I want to find the pressure at which NiSi2 (fluorite) has a product of resistivity and mean free path of 14.591 ×10⁻¹⁶ Ω m², within 0.040 ×10⁻¹⁶ Ω m². For this, I run r2SCAN calculations in the unnamed plane-wave code. The set of settings I can compute is fixed to 0, 5, 10, 15 and 20 GPa, and no other setting can be checked.

I start at 0 GPa. The result is 13.931 ×10⁻¹⁶ Ω m². Because the starting setting was already at the edge of the range and its result was too low, the search can only move in one direction. I take 10 GPa and obtain 14.480 ×10⁻¹⁶ Ω m². I continue further in the same direction, to 20 GPa. The result is 15.007 ×10⁻¹⁶ Ω m². The results at 10 GPa and 20 GPa bracket the target. Next I take 15 GPa, between the two, with a result of 14.574 ×10⁻¹⁶ Ω m². This is close enough to 14.591 ×10⁻¹⁶ Ω m², so no further run is needed. Interpolating the results, exactly 14.591 ×10⁻¹⁶ Ω m² corresponds to about 15.20 GPa.